### Selecting from crystals of four elements by effective hole mass

Task: among 11 crystals of four elements, find one whose effective hole mass is 0.23 mₑ, within 0.02 mₑ. The effective hole mass comes from PBEsol calculations in Quantum ESPRESSO, done one at a time.

For each candidate, the band gap is already known from previous calculations. The table lists these values.

```
candidate            band gap (eV)
NaAgRe2O8 (I-4)                2.3
NbGaPb2O6 (P4/mmm)             1.1
Al3Ga3InP7 (Cm)                1.4
AlGa2P2N (Imm2)                0.4
Zn5TeSeS3 (C222)               1.3
Ca2ZnCl2O2 (I4/mmm)            1.9
GaIn4AsP4 (Cm)                 0.4
Zn3CdTe2S2 (Cmm2)              0.6
Sc2AlInN4 (Imma)               0.7
Ga3In3AsP5 (P3m1)              0.6
ZnSiCS (R3m)                   0.8
```

For crystals of four elements, earlier results show that the effective hole mass is mostly larger where the band gap is larger. This helps in choosing which candidate to try.

NbGaPb2O6 is calculated first. The result is 0.47 mₑ. The result is above the target. A crystal with a smaller band gap is next, ZnSiCS at 0.8 eV, and it gives 0.48 mₑ. The value for ZnSiCS moved the wrong way. The rule of thumb based on the band gap is only a guide, and the search continues. Since the value is too high, Zn3CdTe2S2 is chosen next for its smaller band gap, 0.6 eV. It gives 0.22 mₑ. That matches the target of 0.23 mₑ, so this is the crystal sought. The search stops here.